# Choosing the biaxial strain in the (0001) plane for a wanted mean nearest-neighbour distance of GaInAs2 (R3m)

Question: at which biaxial strain in the (0001) plane does the mean nearest-neighbour distance of GaInAs2 (R3m) reach 2.540 Å, within 0.002 Å? Calculations with PET-OMat-S in UPET 0.3.1 answer it. Runs are possible only at 0, +1.2, +2.4 and +3.6 %.

First run at +2.4 %: 2.563 Å. The value so far is too high. Since stretching a crystal usually moves its atoms apart, the next run uses 0 %, which gives 2.540 Å. The target, 2.540 Å, is reached within tolerance, so the search ends here after two runs.